The question addressed here is which pressure gives MgHgTe2 (I-42d) a lattice parameter c of 12.9126 Å, to within 0.0100 Å. Runs are carried out with r2SCAN in VASP. The set of permitted settings is limited to 0, 1, 2 and 3 GPa, and any run must use one of these.

At 0 GPa, the starting point, the result is 13.0968 Å. The value so far is too high. Since pressure usually shortens the lattice parameters, the next setting lies on the side this indicates, and 1 GPa gives 12.9994 Å. A straight line through the last two runs reaches the target at about 1.9 GPa. The nearest available setting is 2 GPa, which gives 12.9142 Å. With this the target of 12.9126 Å is met to within tolerance, and no further runs are needed.